Worked exercise: using PBEsol in VASP 6.6.1, determine the share of Ni replaced by Pd for which the lattice parameter c of Co2Ni3Si10 (Immm) equals 18.887 Å to within 0.040 Å. Runs are available at 0, 33.3, 66.7 and 100 % only, so the answer must be sought among these settings.

At 100 % the calculation gives 19.731 Å. The opening run, at an extreme setting, gave too high a value. That leaves settings on a single side. Next is 33.3 %, with a result of 19.116 Å. A linear estimate from the last two runs puts the target at roughly 8 %. The nearest setting we can use is 0 %, and there the result is 18.891 Å. This meets the target of 18.887 Å within the tolerance, and the search ends after three runs.